We screen 10 crystals of space group P-3m1 that contain sulfur for an effective electron mass of 0.42 mₑ, with a tolerance of 0.01 mₑ. Each calculation uses r2SCAN in the unnamed plane-wave code and treats a single candidate. Known values of the band gap, from earlier calculations, are listed for each candidate in the table.

```
candidate  band gap (eV)
Sr2MgS3              2.9
CdPb2SeS2            0.9
CaCu2S2              1.6
ScGa2InS6            0.4
Mg2PbSe2S            1.4
MgPb2S3              0.7
Sr3SeS2              2.7
HgPb2SeS2            0.4
MgPb2SeS2            0.6
Ba3SeS2              2.5
```

Among crystals of space group P-3m1 that contain sulfur, those with a larger band gap mostly have a larger effective electron mass, according to earlier results. The search uses this trend.

Our first candidate, MgPb2SeS2, yields 0.29 mₑ. The result is too low. We therefore pick a crystal with a larger band gap: CaCu2S2, at 1.6 eV. It gives 0.22 mₑ. Against the rule of thumb, CaCu2S2 increases the distance to the target. The band gap is thus not all that counts. Since the value is below the target, we try Sr2MgS3, with a larger band gap of 2.9 eV. This gives 0.44 mₑ. We draw a straight line through the last two results. It places the target near a band gap of 2.8 eV. The nearest remaining candidate, Sr3SeS2 at 2.7 eV, gives 0.41 mₑ. Sr3SeS2 yields 0.41 mₑ, which meets the target. The search required four runs.